The workflow varies the share of Co replaced by Ni for CoSi2 (fluorite). It stops when the calculated bulk modulus is within 2 GPa of 157 GPa. All runs use PBEsol in VASP. The available settings are limited to 0, 25, 50, 75 and 100 %.

The search starts at 50 %. The result is 183 GPa. The first value exceeds the target. To find the direction, a second run is made at 25 %. Its result is 190 GPa. The last step increased the distance to the target. The next setting, 75 %, lies on the other side. The calculation gives 166 GPa. The last two results define a straight line. This line meets the target at about 94 %. The next run uses the nearest setting, 100 %, and gives 156 GPa. This value lies within the tolerance. The search is complete after four runs.